At which strain along [100] under uniaxial stress does the volume per atom of RbFe2S3 (Cmcm) come to 22.82 Å³, within 0.01 Å³? We answer this with calculations using PBE in GPAW. The setup permits runs at -0.8, 0, +0.8 and +1.6 %. No intermediate or further settings enter the calculation.

We begin with a run at 0 %. It gives 22.89 Å³.

So far the value is too high. We know that stretching a crystal usually gives it more volume. The next run therefore uses −0.8 % and returns 22.82 Å³.

That meets the tolerance, so no further run is needed.